Finding the number of layers that gives HfSe2 (CdI2 type) a chosen minimum direct gap

Here we look for the number of layers at which the minimum direct gap of HfSe2 (CdI2 type) equals 3.030 eV, within 0.005 eV, based on PBE0@PBE calculations in GPAW. Each crystal structure had first been relaxed with PBE+D3(BJ), and these calculations build on that. Runs are available only at the following settings: 1, 2, 3 and 4 layers.

At 1 layer, the starting point, the result is 3.113 eV. Since the first value, taken at one end of the available settings, was too high, the remaining candidates all lie on a single side. Next comes 3 layers, and it gives 3.031 eV. This result is close enough to the target of 3.030 eV, and the search stops after two runs.